# Strain along [001] under uniaxial stress needed for a given mean nearest-neighbour distance in Li2O (antifluorite)

This entry records a search for the strain along [001] under uniaxial stress at which Li2O (antifluorite) attains a mean nearest-neighbour distance of 2.000 Å to within 0.001 Å, using PET-OMAD-S in UPET 0.3.1. Calculations for this entry are available only at 0, +1.5, +3 and +4.5 %.

The search begins at 0 %, where the result is 1.983 Å.

Given that stretching a crystal usually moves its atoms apart, a result that is too low calls for a move toward +3 %. The run there gives 2.000 Å.

With this the result falls inside the tolerance, so no further runs are needed.